## Searching crystals that contain chlorine for a target band gap

This search goes through 13 crystals that contain chlorine looking for a band gap of 5.4 eV, within 0.2 eV. We run PBEsol in the unnamed plane-wave code on one candidate at a time.

The table below collects the shortest interatomic distance of each candidate, taken from earlier calculations.

\begin{tabular}{lrr}
\hline
candidate & structure & shortest distance (Å) \\
\hline
OsCl4 & Cmmm & 2.254 \\
LuCl3 & R-3c & 2.574 \\
CaCl2 & Pnnm & 2.717 \\
NaCl3 & Pm-3n & 2.698 \\
TlCl & rock salt & 3.167 \\
RbCl & CsCl type & 3.366 \\
Rb2InAgCl6 & Fm-3m & 2.521 \\
CuCl & zinc blende & 2.291 \\
SrCl2 & fluorite & 2.991 \\
KCl & zinc blende & 3.010 \\
AgCl & rock salt & 2.724 \\
KCl & rock salt & 3.121 \\
Cs2NaScCl6 & Fm-3m & 2.471 \\
\hline
\end{tabular}

In earlier results for crystals that contain chlorine, those with a larger shortest interatomic distance have tended to show a larger band gap, and we use that to choose the next candidate.

Starting with LuCl3, we get a band gap of 4.6 eV. Too low. Going to a larger shortest interatomic distance, we tried CaCl2 (2.717 Å) and got 5.4 eV. So this is the crystal we were looking for, and the search ends after two runs.